Out of 9 crystals that contain molybdenum, which one has a maximum zone-centre phonon frequency without LO shift of 620.06 cm⁻¹ within 20.00 cm⁻¹? Candidates are calculated one at a time with PET-OMat-S in UPET 0.3.1 to answer this. Here are the values of mean nearest-neighbour distance for the candidates, all from earlier calculations:

| candidate | structure | mean nearest-neighbour distance (Å) |
|---|---|---|
| HfIrMo2O8 | C2/m | 2.026 |
| MoB4 | Immm | 1.871 |
| NbWMo2 | C2/m | 2.768 |
| Nb3AlPtMo3 | Pmm2 | 2.601 |
| CsAgMoS4 | F-43m | 2.562 |
| VMoSi | half-Heusler | 2.547 |
| Hf3MoN4 | Imm2 | 2.220 |
| TiMoC | I4_1md | 2.057 |
| GaMo2C | R3m | 2.280 |

For crystals that contain molybdenum, earlier results show that the maximum zone-centre phonon frequency without LO shift is mostly lower where the mean nearest-neighbour distance is larger, so the search follows that trend.

First up is NbWMo2, with a result of 265.51 cm⁻¹. The value falls short, so the next choice is Hf3MoN4, whose mean nearest-neighbour distance of 2.220 Å is smaller. Its result is 629.19 cm⁻¹. That matches the target of 620.06 cm⁻¹, and the search ends after two runs.